## Adjusting pressure to reach a target band gap for SiO2 (rutile)

Goal: a band gap of 6.19 eV for SiO2 (rutile), within 0.10 eV, by adjusting the pressure. All runs use PBE in the unnamed code. Only the following settings can be used for a run: -2, -1, 0, 3, 7, 15, 30, 50, 75 and 100 GPa.

At 0 GPa, the first calculation yields 5.05 eV.

This is too low. To learn which way to move, I run a second point at 7 GPa, which gives 5.42 eV.

A straight line through the last two runs reaches the target at about 21.6 GPa. The nearest available setting is 15 GPa, which gives 5.82 eV.

Moving the same way again, I run at 50 GPa, since the last step did not go far enough. The result is 6.90 eV.

The straight line through the last two results crosses the target at about 27.0 GPa. At the nearest setting, 30 GPa, I get 6.50 eV.

This search found no setting within the tolerance. The target, 6.19 eV, lies between the results of the neighbours 15 GPa and 30 GPa. I keep 30 GPa as the closest, with 6.50 eV, and a linear estimate between the two gives about 23.2 GPa.